At which biaxial strain in the (0001) plane does GaCuO2 (R-3m) attain a minimum direct gap of 1.701 eV, within 0.009 eV? PBEsol calculations in VASP address this. We considered exclusively the values -1.2, 0, +1.2 and +2.4 %.

Starting from +2.4 %, the result is 1.519 eV. With the first run at an extreme setting falling short of the target, the search continues only toward the remaining side. At 0 %, the value is 1.650 eV.

Linear estimation from the last two points suggests about -0.9 %, so -1.2 % is run next, yielding 1.700 eV. This lies within the tolerance of the target, so the search ends after three runs.